Runs with WC in FLEUR determine at which pressure the band gap of CaMg2Sb2 (P-3m1) comes to 0.635 eV, within 0.010 eV. Geometries come from a prior relaxation with PBEsol. Runs are possible only at the following settings: 0, 2, 4, 6 and 8 GPa.

First run at 0 GPa: 0.708 eV. Because the first run, at the end of the range, already came out too high, the search moves to the remaining side and continues with 2 GPa: 0.630 eV. That is close enough to the target, so the search stops here. Interpolation between the runs puts exactly 0.635 eV at about 1.87 GPa.